# Identifying, among crystals that contain aluminium, a crystal of given minimum direct gap

This search looks for a crystal with a minimum direct gap of 0.7 eV, within 0.1 eV, among 11 crystals that contain aluminium. Each candidate is calculated separately with r2SCAN as implemented in GPAW 26.7.0. The mean atomic mass of each candidate is already known and is listed below.

```
candidate,mean atomic mass (u)
Al6SbAs3P2 (Cm),47.53
LaYAl2O6 (R32),37.78
Al2InSbAs2 (I-4m2),73.40
CsAlBr2Cl2 (R3m),65.10
Y5Al3N8 (C2/m),39.85
AlGaIn6Se8 (Amm2),88.59
AlGa4As5 (R3m),68.05
Al3CuAs2Te2 (P-4m2),68.69
SrZrAl2O6 (P4/mmm),32.88
AlIn2As3 (Pm),80.23
ScAl3N4 (Cm),22.74
```

Earlier results show that for crystals that contain aluminium the minimum direct gap is mostly smaller when the mean atomic mass is higher. The choice of candidates follows this trend.

1. Starting with AlGa4As5, the calculated minimum direct gap is 1.1 eV.
2. With the value too high, the next choice is Al3CuAs2Te2, whose mean atomic mass of 68.69 u is higher. The calculation gives 1.1 eV.
3. The result is too high. The next candidate therefore has a higher mean atomic mass: Al2InSbAs2, at 73.40 u, which gives 1.1 eV.
4. Since the value exceeds the target, the search moves to a higher mean atomic mass and takes AlIn2As3 (80.23 u). Its result is 0.8 eV.

The result agrees with the target of 0.7 eV within the tolerance, and this crystal is therefore the one that was sought.